Among 13 crystals that contain aluminium, we want one with a maximum zone-centre phonon frequency without LO shift of 300.3 cm⁻¹, accepting a deviation of up to 20.0 cm⁻¹. The candidates are run one by one with PBE in VASP. The table below lists the mean nearest-neighbour distance of each candidate, taken from earlier calculations.

| candidate | structure | mean nearest-neighbour distance (Å) |
|---|---|---|
| Al3GaAs2P2 | Fmm2 | 2.4174 |
| Li2LaAl | Heusler | 3.0239 |
| Al5SbAs3P | R3m | 2.4726 |
| TiAl2Co | P3m1 | 2.5641 |
| Al2InN3 | Cmc2_1 | 1.9502 |
| AlAsO4 | I-4 | 1.7154 |
| Al3PN2 | Cmc2_1 | 1.9941 |
| Al2GaInP4 | P-42m | 2.4139 |
| AlGaB2N4 | P3m1 | 1.6554 |
| Ti3AlSi | Pm-3m | 2.4887 |
| ZnAl3 | Cu3Au type | 2.8431 |
| Al3As2P | Imm2 | 2.4189 |
| AlGaInP3 | Imm2 | 2.4218 |

For crystals that contain aluminium, previous results suggest that the mean nearest-neighbour distance and the maximum zone-centre phonon frequency without LO shift tend to move in opposite directions: a larger mean nearest-neighbour distance mostly means a lower maximum zone-centre phonon frequency without LO shift. The search makes use of this. The search begins with TiAl2Co, with a maximum zone-centre phonon frequency without LO shift of 331.7 cm⁻¹. That is too high, so the next candidate should have a larger mean nearest-neighbour distance. We chose ZnAl3, whose mean nearest-neighbour distance is 2.8431 Å, and it gives 290.0 cm⁻¹. This is within the tolerance, so this crystal is the one sought.